The lattice thermal conductivity at 300 K of 11 crystals that contain magnesium is to be calculated with PET-OMAD-S in UPET, one candidate at a time, until one meets 15.85 W/(m K) within 0.50 W/(m K).

For each candidate, the mean atomic mass is already available, as shown in the following table.

| candidate | structure | mean atomic mass (u) |
|---|---|---|
| Ca2MgSe3 | P-3m1 | 57 |
| MgHg2S3 | I-4m2 | 87 |
| MgZn2S3 | I-4m2 | 42 |
| MgZn2S3 | P3m1 | 42 |
| Mg3ZnSi2O8 | R-3m | 23 |
| MgCd2S3 | I-4m2 | 58 |
| MgSe | NiAs type | 52 |
| MgAl2GeN4 | I-4 | 26 |
| Ca2MgS3 | P-3m1 | 33 |
| Mg2GaIn3O8 | R-3m | 42 |
| MgS2 | Pa-3 | 29 |

Since earlier results for crystals that contain magnesium show a higher mean atomic mass mostly accompanying a lower lattice thermal conductivity at 300 K, the search among them relied on this tendency.

The search starts with MgAl2GeN4, for which the lattice thermal conductivity at 300 K is 80.01 W/(m K).

To bring the result down, we choose a crystal with a higher mean atomic mass, MgHg2S3 at 87 u, which gives 1.28 W/(m K).

This is too low, so a crystal with a lower mean atomic mass comes next: MgCd2S3, whose mean atomic mass is 58 u. It gives 8.77 W/(m K).

The result is below the target, so MgSe, with a lower mean atomic mass of 52 u, is calculated next and gives 4.64 W/(m K).

The result for MgSe moved away from the target, against the rule of thumb, so the mean atomic mass is not all that counts. The search continues. Since the result lies below the target, we turn to a crystal with a lower mean atomic mass, namely MgZn2S3 (I-4m2) (42 u), which yields 15.96 W/(m K).

This is the crystal that was sought, and the search ends here.